We want to find the biaxial strain in the (100) plane at which the band gap of CaC2 (I4/mmm) comes to 1.041 eV, to within 0.004 eV, using PBEsol calculations in SIESTA. The available settings are 0, +0.8, +1.6 and +2.4 %, and any answer must come from this list.

Our first calculation was done at +0.8 %. It gives 0.987 eV.

The result falls short of the target, but one run alone cannot show which way to move. We therefore ran +1.6 %, which gives 1.014 eV.

A straight line through the last two runs reaches the target at about +2.40 %. The nearest setting available is +2.4 %, and it gives 1.040 eV.

The value is within the tolerance, and we stopped the search at this point, after three runs in total.